It is asked at which strain along [1-100] under uniaxial stress the density of CdSnS3 (R3m) reaches 5.27 g/cm³, within 0.01 g/cm³. The question is answered by calculations with LDA in CP2K 2026.2. The settings open to calculation are restricted to -3, -1.5, 0, +1.5 and +3 %.

The starting point is 0 %, for which 5.29 g/cm³ is found.

The value obtained so far is too high. Since stretching a crystal usually lowers its density, the next run is made at +1.5 %, which gives 5.27 g/cm³. Since this falls within the tolerance, the search is complete, two runs having been made.